We search 15 crystals of space group Imm2 for a volume per atom of 19.3 Å³, within 0.7 Å³. Candidates are calculated one by one with MACE-MPA-0+D3(BJ) in MACE.

We already have the mean atomic mass for all candidates. The table lists it.

```
candidate     mean atomic mass (u)
TaNbP2                        84.0
MgAl2Ga2CdO8                  32.7
Al2GaAs2P                     50.8
Ga2InAs2P                     72.5
HfSi2SnO8                     40.1
AlIn4As5                      86.1
Si2GeSn3N8                    42.6
Zn3CdHgSe5                    90.4
Na2Bi2SO3                     68.0
Al4GaAs5                      55.2
SiCO4                         17.3
LuGaO3                        58.5
GaIn4Sb5                     113.8
GaIn4As5                      90.4
MgZnPbS3                      65.5
```

For crystals of space group Imm2, earlier results show that a higher mean atomic mass mostly goes with a larger volume per atom. This guides the choice.

First comes HfSi2SnO8, with a result of 10.1 Å³. That is too low. So we take a crystal with a higher mean atomic mass: Ga2InAs2P, at 72.5 u. It gives 23.8 Å³. The last two results, joined by a straight line, point to a mean atomic mass of about 61.9 u. Nearest among the remaining crystals is LuGaO3, with 58.5 u. Its result is 11.2 Å³. A linear estimate from the last two points gives a mean atomic mass of about 67.5 u. Of those left, Na2Bi2SO3 comes nearest, with 68.0 u. It gives 19.3 Å³. The target was 19.3 Å³, and this crystal meets it. We stop after four runs.